In this exercise, the mean nearest-neighbour distance of 9 crystals that contain zinc is calculated candidate by candidate with PBEsol in VASP, until one is found at 2.7763 Å within 0.0300 Å. Each candidate's mean atomic mass is known already, and the table below lists it.

```json
[
  {"candidate": "ScTaZnAs", "structure": "Pmmn", "mean atomic mass (u)": 92},
  {"candidate": "ZnCd2HgS4", "structure": "P-4m2", "mean atomic mass (u)": 77},
  {"candidate": "ZnSnSb2", "structure": "R3m", "mean atomic mass (u)": 107},
  {"candidate": "MgZn2Be2O5", "structure": "Cm", "mean atomic mass (u)": 25},
  {"candidate": "ZnPb4Se5", "structure": "I4/mmm", "mean atomic mass (u)": 129},
  {"candidate": "ZnCdO2", "structure": "Pmc2_1", "mean atomic mass (u)": 52},
  {"candidate": "KZn2BCl2O3", "structure": "R32", "mean atomic mass (u)": 33},
  {"candidate": "ZnCu2GeTeSe3", "structure": "P1", "mean atomic mass (u)": 79},
  {"candidate": "Na2Zn2SbAs", "structure": "P4mm", "mean atomic mass (u)": 62}
]
```

Earlier results for crystals that contain zinc show that those with a higher mean atomic mass mostly have a larger mean nearest-neighbour distance as well. This guides the choice of the next candidate.

For ScTaZnAs, the first candidate, the mean nearest-neighbour distance is found to be 2.5909 Å. As the result is too low, we proceed to ZnSnSb2, whose mean atomic mass of 107 u is higher. The calculation gives 2.6805 Å. Joining the last two results by a straight line, we expect the target at a mean atomic mass of roughly 123 u. Among the candidates left, ZnPb4Se5 (129 u) is nearest, and its result is 2.7666 Å. The value is within the tolerance of the target, and this crystal is the one sought.